## Finding a crystal with a target Debye temperature among crystals that contain lead

In this example we have 12 crystals that contain lead and want to find one whose Debye temperature is 269 K, within 20 K. The Debye temperature is calculated for one candidate at a time, using PBEsol in Quantum ESPRESSO. Before calculating anything, we collect the known mean atomic mass of every candidate in a table.

```
candidate	mean atomic mass (u)
CsPbCl3 (cubic perovskite)	89.29
Ti3PbB (Pm-3m)	72.32
Pb2ClF3 (R3m)	84.47
PbSnS2 (R-3m)	97.51
BaPbO3 (cubic perovskite)	78.51
CdPtPb (half-Heusler)	171.56
CaPbS2 (P4/mmm)	77.85
Si3PbO8 (Immm)	34.95
SrTi2PbO6 (Fm-3m)	48.65
Ba2TiPbO6 (Fm-3m)	62.57
SnPb3F8 (Pm-3m)	74.36
RhPb (P6/mmm)	155.06
```

We can let earlier results guide the search. Among crystals that contain lead, those with a higher mean atomic mass have mostly shown a lower Debye temperature.

For Si3PbO8, the first candidate, the result is 680 K. Since the result is too high, the next candidate should have a higher mean atomic mass. RhPb, at 155.06 u, gives 265 K. That is close enough to 269 K, which makes this crystal the one we wanted. We needed two runs to find it.